The question addressed here is what strain along [100] under uniaxial stress gives SrRu2As2 (I4/mmm) a maximum zone-centre phonon frequency without LO shift of 290.7 cm⁻¹, within 0.5 cm⁻¹. It is answered by a sequence of PBEsol calculations in the unnamed code. Calculations are available only at the following settings: -3, -2, -1 and 0 %.

Starting at 0 %, the value obtained is 280.5 cm⁻¹. At the extreme setting used first, the value was too low. This leaves only the settings on one side to be tried. The run at -1 % gives 284.8 cm⁻¹. The straight line defined by the last two runs meets the target at approximately -2.4 %. The next run is therefore made at -2 %, the nearest available setting, giving 288.2 cm⁻¹. From the last two runs, a linear estimate puts the target at about -2.7 %. Of the settings available, -3 % lies closest, and there the result is 290.8 cm⁻¹. The deviation from the target is within the tolerance, and the search stops here.